### On the biaxial strain in the (0001) plane required for a given strain normal to the plane of ZrReS4 (P-6m2)

To find the biaxial strain in the (0001) plane at which ZrReS4 (P-6m2) has a strain normal to the plane of -0.09 % (within 0.02 %), I ran a series of PBE+D3(BJ) calculations in VASP. The available settings are limited to -1, -0.5, +0.5 and +1 %, so the answer has to be taken from among these.

At -0.5 %, the calculation gives 0.09 %. At this point the result is too high. It is known that a crystal that is stretched in a plane usually gets thinner across it, so the search moves to +1 %. This gives -0.17 %. A straight line through the last two runs reaches the target at about +0.54 %. The nearest available setting is +0.5 %, which gave -0.08 %. This lies within the tolerance, so the search ends here.